Which biaxial strain in the (001) plane brings the in-plane stress of LaScAl2O6 (Imm2) to 3.2 GPa? We accept anything within 0.6 GPa. To find out, we run MACE-MPA-0 in MACE 0.3.16. There are runs at -1.6, -0.8, +0.8 and +1.6 %. Those are the only settings we can use.

Start with +1.6 %. The value comes out at 5.4 GPa. The value came out too high. What we know is that more stretching needs more tensile stress. So +0.8 % is the sensible next step. It gives 2.8 GPa. This is close enough to 3.2 GPa. We are done, after two runs. Exactly 3.2 GPa would lie near +0.923 %. That follows from interpolating between the runs.